This part of the work searches over biaxial strain in the (0001) plane for MgZnO2 (R3m) until its in-plane stress matches 3.053 GPa to within 0.600 GPa, using PBEsol calculations in VASP. For now, the set of settings we can run is limited to -2.4, -1.2, +1.2 and +2.4 %.

At +2.4 %, the starting point, the result is 5.817 GPa. Our current value is too high, and more stretching needs more tensile stress. That tells us which side to search, so the next setting was -1.2 %, giving -3.132 GPa. The linear estimate from the two most recent runs is about +1.3 %, so we went to the nearest available setting, +1.2 %. That gives 2.991 GPa. The target is reached at +1.2 %, with a result of 2.991 GPa. In all, the search needed three runs.